### Finding the biaxial strain in the (0001) plane that gives SnS2 (CdI2 type) its wanted density

The task: find the biaxial strain in the (0001) plane that gives SnS2 (CdI2 type) a density of 4.47 g/cm³, within 0.01 g/cm³. We use MACE-MPA-0+D3(BJ) in MACE. The available runs use -0.75, 0, +0.75 and +1.5 %, and nothing lies in between.

Starting at 0 %, we find 4.56 g/cm³. At this point the value is too high. The next run uses +0.75 %, because stretching a crystal usually lowers its density, and it gives 4.51 g/cm³. From a straight line through the last two points, the target lies at about +1.35 %. The nearest setting, +1.5 %, gives 4.47 g/cm³. This meets the target of 4.47 g/cm³ within the tolerance, after three runs in total.